This section determines which pressure brings the lattice parameter a of Ge2SiN4 (P2_1/m) to 7.827 Å within 0.008 Å, using PET-OMat-S in UPET. Calculations are available only at 0, 4, 8 and 12 GPa.

Beginning at 0 GPa, the calculation returns 7.945 Å.

It is known that pressure usually shortens the lattice parameters. Given a result that is too high, the search continued with 8 GPa, which gave 7.832 Å.

This meets the target 7.827 Å within the tolerance, and no further run is needed.